### Tuning the film height of TiSnSe4 (single layer) through the biaxial strain in its plane

We seek the biaxial strain in its plane at which TiSnSe4 (single layer) attains a film height of 3.079 Å, within 0.006 Å, using PET-MAD-S 1.6 calculations in UPET. Calculations are, however, available only at 0, +1, +2 and +4 %, so the answer must be drawn from these settings alone.

A first calculation at +2 % produces 3.045 Å. The result lies below the target, but one run cannot indicate the direction to move. A second run at +4 % gives 2.981 Å. On a linear estimate, the target should be met at approximately +0.9 %. The closest setting on offer is +1 %, and there the result is 3.077 Å. This agrees with the target of 3.079 Å to within the tolerance, and the search ends after three runs.